At which biaxial strain in the (001) plane does the minimum direct gap of Pb2SeS (P4/nmm) reach 0.90 eV, within 0.01 eV? Calculations with HSE06 in VASP answer this. The structures used here are those relaxed with r2SCAN. The choice of setting is restricted to -1.5, -0.75, 0, +0.75 and +1.5 %.

A first run at 0 % yields 0.84 eV. Too low. One run gives no direction, so a second is made at −1.5 %: 0.71 eV. The last two runs, joined by a straight line, reach the target at about +0.69 %. The run at +0.75 %, the nearest setting, yields 0.90 eV. The result is within the tolerance, so the search stops here, after three runs.

All runs described above, in order of execution:

```json
[
  {"strain (%)": 0, "minimum direct gap (eV)": 0.84},
  {"strain (%)": -1.5, "minimum direct gap (eV)": 0.71},
  {"strain (%)": 0.75, "minimum direct gap (eV)": 0.90}
]
```